Adjusting strain along [001] under uniaxial stress to reach a set mean nearest-neighbour distance for Zr2HfNbO8 (I-4)

Aim: find the strain along [001] under uniaxial stress at which Zr2HfNbO8 (I-4) has a mean nearest-neighbour distance of 2.0422 Å, within 0.0008 Å. Calculations with PBE in VASP 6.6.1. Only the following settings are open for runs: -3, -2, -1 and 0 %.

Run 1, at 0 %, gives 2.0318 Å. The starting setting was the end of the available range, and its value was too low. The search can move in one direction only. Next: -2 %, giving 2.0400 Å. Straight-line estimate: -2.5 %. Next run at the nearest available setting, -3 %. Result 2.0441 Å. -3 % and -2 % are adjacent settings. The target 2.0422 Å lies between their results, but neither is within tolerance. Closest: -3 %, with 2.0441 Å. Linear interpolation between the two reaches the target at about -2.5 %.